At which pressure does the lattice parameter a of Ba2TiTaO6 (Fm-3m) come to 8.014 Å, within 0.003 Å? I answered this with PBEsol calculations in VASP. The settings are limited to 0, 1.5, 3 and 4.5 GPa, so any run has to use one of them.

The search began at 0 GPa, with a result of 8.055 Å. The current value is too high. Pressure usually shortens the lattice parameters, so I chose 1.5 GPa as the next setting. It gave 8.034 Å.

Following a straight line through the last two runs leads to about 2.9 GPa. The nearest available setting, 3 GPa, gave 8.013 Å. Since this lies within the tolerance, no further runs were needed. The search took three runs in total.

For reference, here are all of these runs in the order they were carried out.

```
pressure (GPa)  a (Å)
0               8.055
1.5             8.034
3               8.013
```